### Al (fcc): matching a target volume per atom by varying the biaxial strain in the (110) plane

The question was at which biaxial strain in the (110) plane the volume per atom of Al (fcc) reached 16.03 Å³, within 0.02 Å³. We answered it with PBE calculations in ABINIT 10.8.3. The answer had to come from runs at -3.6, -2.4, -1.2 and 0 %. Those were the only settings allowed.

We started at 0 %. The result was 16.46 Å³. Stretching a crystal usually gives it more volume. The value so far was too high, so this fixed the side to search. We ran −1.2 % and obtained 16.34 Å³. Fitting a straight line to the last two points gave about −4.3 %. At −3.6 %, the nearest available setting, the value was 16.03 Å³. The target was 16.03 Å³, and this result fell within the tolerance. The search ended.